Calculations with PET-OMat-S, performed in UPET, are used to determine the biaxial strain in the (001) plane at which the volume per atom of Cu2SeO (P-4m2) equals 15.37 Å³ to within 0.03 Å³. Within this study, a crystal can be evaluated at -1.6, -0.8, 0, +0.8 and +1.6 % only.

At +1.6 %, the initial calculation yields 15.66 Å³. So far the value is too high. It is known that stretching a crystal usually gives it more volume. The search therefore moves to 0 %, and the result is 15.36 Å³. The result at 0 %, 15.36 Å³, is sufficiently close to 15.37 Å³. In total, two runs were needed.